Finding the right shear strain between [1-100] and [11-20] for the minimum direct gap of Cd3HgSeS3 (P3m1)

The goal is to find the shear strain between [1-100] and [11-20] at which the minimum direct gap of Cd3HgSeS3 (P3m1) comes to 0.75 eV, give or take 0.01 eV. The tool for this is GLLB-SC, run in GPAW 26.7.0. The crystal structures were relaxed beforehand with PBE. Runs were possible at a fixed set of values, namely 0, +1.2, +2.4 and +3.6 %.

The search begins at 0 %, which gives 0.82 eV. The first result, from an end of the range, was too high. All remaining settings lie on one side of it. The next choice is +2.4 %. That run returns 0.75 eV. This meets the target closely enough, and the search ends.